# Worked exercise: searching crystals that contain strontium for a given formation energy

Problem: which of 12 crystals that contain strontium has a formation energy of -3.4801 eV/atom, within 0.1000 eV/atom? We calculate the formation energy one candidate at a time, with r2SCAN in the unnamed plane-wave code.

Each candidate's mean atomic mass is given below. These values are known before the search begins.

\begin{tabular}{lr}
\hline
candidate & mean atomic mass (u) \\
\hline
SrS (rock salt) & 59.84 \\
SrS3 (Aea2) & 45.95 \\
BaSr2Fe3O9 (P-3m1) & 41.61 \\
Sr6GaBiO2 (P4/mmm) & 83.64 \\
NaSrInHg (P4/mmm) & 106.50 \\
Sr4In2PN (Amm2) & 78.14 \\
Sr2TaBiO6 (Pmm2) & 66.12 \\
SrCaZr2O6 (P4/mmm) & 40.61 \\
SrZrTiPbO6 (I-4) & 52.99 \\
BaSrTi2O6 (Fm-3m) & 41.67 \\
BaSrCa2Nb2O9 (P-3m1) & 42.33 \\
Sr6ZrO8 (Fm-3m) & 49.66 \\
\hline
\end{tabular}

Earlier results for crystals that contain strontium show a trend. Those with a higher mean atomic mass mostly have a higher formation energy. We use this to guide the choice.

1. A first calculation for Sr4In2PN yields a formation energy of -0.7015 eV/atom.
2. The last result lies above the target. We pick BaSr2Fe3O9, since its mean atomic mass of 41.61 u is lower. Its result is -2.2478 eV/atom.
3. The result exceeds the target. The next candidate should have a lower mean atomic mass. We take SrCaZr2O6, whose mean atomic mass is 40.61 u, and obtain -3.4731 eV/atom.

That is close enough to -3.4801 eV/atom. This crystal is our answer.